## Finding the biaxial strain in its plane at which HfSeS (single layer) reaches a wanted maximum zone-centre phonon frequency without LO shift

We look for the biaxial strain in its plane at which HfSeS (single layer) has a maximum zone-centre phonon frequency without LO shift of 289 cm⁻¹ (to within 1 cm⁻¹), using PBE in CP2K. Runs can be performed at 0, +0.8, +1.6 and +2.4 %, but not at any intermediate setting.

A first run at +0.8 % gives 300 cm⁻¹. The value is above the target. A second run at 0 % is needed to find the direction, and gives 305 cm⁻¹. A linear estimate from the last two results points to about +2.56 %, so we run at +2.4 % and obtain 289 cm⁻¹. The result falls within the tolerance, and no further runs are needed.